### Finding the right share of Ga replaced by Al for a chosen lattice parameter b in Ga3Sb3As4P2 (Cm)

The task is to find the share of Ga replaced by Al at which Ga3Sb3As4P2 (Cm) has a lattice parameter b of 3.9998 Å, within 0.0002 Å, using PBEsol calculations in Quantum ESPRESSO 7.5. Runs are possible at 0, 33.3, 66.7 and 100 %, and at no other settings.

At 0 %, the starting point, the result is 3.9956 Å.

A shortfall at the very edge of the range tells us where not to look. The search therefore continues on the one remaining side with 66.7 %, which returns 4.0003 Å.

With the target somewhere between the runs at 0 % and 66.7 %, a calculation at 33.3 % follows and yields 3.9995 Å.

The two neighbouring settings 33.3 % and 66.7 % straddle the target of 3.9998 Å, but neither result is close enough to count. The smaller miss belongs to 33.3 %, with 3.9995 Å. Joining the two results with a straight line puts the target at about 46 %.